## Looking through crystals that contain indium for a set value of band gap

This search goes through 12 crystals that contain indium one at a time, calculating the band gap with PBE in FLEUR MaX-R8.1, until one reaches 0.717 eV within 0.090 eV. The geometries used here come from an earlier relaxation with PBEsol.

For guidance, the known mean atomic mass of each candidate:

```
candidate              mean atomic mass (u)
InNi3N (Pm-3m)                           61
BaZrIn6 (P4/mmm)                        115
ScInBi2O6 (R-3)                          67
InTlPt (half-Heusler)                   171
Lu3InN4 (C2/m)                           87
GaInSbN (P3m1)                           80
AlInO3 (I4/mcm)                          38
InAlSb2 (R-3m)                           96
ScAlGa2In2N6 (Cm)                        44
CrInFeCu (P4mm)                          72
ScIn3O6 (R3)                             49
Sc2GaInN4 (Pmm2)                         41
```

Among crystals that contain indium, a higher mean atomic mass has mostly gone with a smaller band gap in earlier results. The search uses this as a guide. The first candidate is InAlSb2, and its band gap comes out as 0.000 eV. Since that is too low, ScInBi2O6 is run next for its lower mean atomic mass (67 u). It gives 2.732 eV. A straight line through the last two results puts the target at a mean atomic mass of about 88 u. Of those left, Lu3InN4 (87 u) is nearest, and it gives 0.868 eV. Left the search there after three runs. On present results and the search rule, the wanted mean atomic mass lies between 87 u and 96 u, but no candidate left untried comes within those bounds. The nearest miss was Lu3InN4 at 0.868 eV.